### Setting the thickness of a film with (001) faces so that TiO2 (Pnma) has the required electron affinity

Problem: at which thickness of a film with (001) faces does the electron affinity of TiO2 (Pnma) reach 4.030 eV, to within 0.010 eV? This is answered by calculations with TPSS in VASP 6.6.1. Before these calculations, the structures were relaxed with PBEsol. Calculations can only be run at the following settings: 4.5, 9, 13.5 and 18 Å.

A first calculation at 13.5 Å yields 3.811 eV. This is too low, and one run does not show which way to go, so a second run is made at 9 Å. It gives 3.839 eV. Since the last step did not go far enough, 4.5 Å is tried next, giving 4.025 eV. This is within the tolerance of the target, so the search ends here.